The question here is at which share of Ge replaced by Sn the volume per atom of SiGe3O8 (P2/m) comes to 9.423 Å³, to within 0.100 Å³. Calculations with rigid-ion Morse in LAMMPS 22 Jul 2025 are used to find it. The settings open to us are limited to 0, 33.3, 66.7 and 100 %, so only these can be considered.

We start with 100 % and obtain 11.023 Å³. Too high at the first, end-of-range setting. That leaves settings on one side only. The next, 66.7 %, gives 10.359 Å³.

If we draw a straight line through the last two results, it meets the target near 20 %. We therefore run at 33.3 %, the closest available setting, and obtain 9.728 Å³. That step helped, though not enough, so we continue to 0 %. The result there is 9.135 Å³. No available setting meets the target of 9.423 Å³. It lies between the results for the neighbouring settings 0 % and 33.3 %, yet both miss it by more than the tolerance. The best we can offer is 0 %, which gives 9.135 Å³, and a linear interpolation puts the target at roughly 16 %.

The following table gathers every run discussed so far, listed in the order in which they were performed.

\begin{tabular}{lr}
\hline
share replaced (\%) & volume per atom (Å³) \\
\hline
100 & 11.023 \\
66.7 & 10.359 \\
33.3 & 9.728 \\
0 & 9.135 \\
\hline
\end{tabular}